This search runs through 11 crystals that contain oxygen one by one. It stops at a band gap of 2.97 eV, within 0.20 eV. All calculations use r2SCAN in GPAW.

The table lists the formation energy for each candidate. The values come from earlier calculations.

\begin{tabular}{lrr}
\hline
candidate & structure & formation energy (eV/atom) \\
\hline
In4CO4 & Cmc2\_1 & -1.08 \\
Sb2O3 & P4\_2/mcm & -1.01 \\
Ti2SiGeO8 & I-4 & -2.70 \\
SiGeO4 & P2/c & -2.26 \\
Ba2TaBiO6 & P2\_1/c & -2.61 \\
Ti2AlBiO6 & P4/mmm & -2.19 \\
YOF & P4/nmm & -4.22 \\
Ba2CaB2O6 & R-3m & -3.07 \\
TiWO5 & C2 & -2.69 \\
TiRuO3 & Cc & -2.22 \\
VCoO4 & Cmmm & -1.89 \\
\hline
\end{tabular}

Among crystals that contain oxygen, a higher formation energy mostly goes with a smaller band gap. Earlier results show this. The choice of candidate follows it. TiRuO3 is calculated first. It gives 1.00 eV. This undershoots. The search turns to Ba2CaB2O6, whose formation energy is lower at −3.07 eV/atom. The result is 4.98 eV. A straight line through the last two results puts the target at a formation energy of about −2.64 eV/atom. Of the remaining candidates, Ba2TaBiO6 comes nearest, at −2.61 eV/atom. It gives 0.00 eV. The linear estimate calls for a formation energy near −2.88 eV/atom. The closest remaining candidate is Ti2SiGeO8, with −2.70 eV/atom. The result is 2.94 eV. Ti2SiGeO8 meets the target with 2.94 eV. The search took four runs.